# Screening crystals of the NiAs type for a target elastic constant C11

Calculations with PBEsol in the unnamed code are carried out on 8 crystals of the NiAs type, one at a time, to find one with an elastic constant C11 of 180.6 GPa, within 2.0 GPa. For all candidates, the mean nearest-neighbour distance has already been calculated. The values are collected below.

| candidate | mean nearest-neighbour distance (Å) |
|---|---|
| PdSb | 2.7408 |
| PdSi | 2.4931 |
| ScSe | 2.7129 |
| NiSb | 2.5638 |
| ZrTe | 2.8976 |
| PtSb | 2.7514 |
| AlRh | 2.5602 |
| IrPb | 2.7664 |

Among crystals of the NiAs type, a larger mean nearest-neighbour distance has mostly been found together with a lower elastic constant C11 in earlier results, and the search is directed accordingly.

Starting with ZrTe, the result obtained is 145.5 GPa. The value lies below the target. The search therefore moves to PtSb, whose mean nearest-neighbour distance of 2.7514 Å is smaller, and obtains 180.8 GPa. The value agrees with the target of 180.6 GPa within the tolerance, so this crystal is the one being looked for.